Finding the pressure at which Ti2InC (P6_3/mmc) reaches a target mean nearest-neighbour distance

The question addressed here is the pressure needed for the mean nearest-neighbour distance of Ti2InC (P6_3/mmc) to reach 2.295 Å within 0.002 Å. It is answered by PBEsol calculations run in the unnamed code. Calculations are available only at 0, 2.5, 5, 7.5 and 10 GPa.

Beginning at 10 GPa, the calculation returns 2.286 Å. It is known that pressure usually brings the atoms closer together. Given a result that is too low, the search continued with 7.5 GPa, which gave 2.296 Å. This lies within the tolerance, and the search ends after two runs. An interpolation between the calculated points puts exactly 2.295 Å at about 7.75 GPa.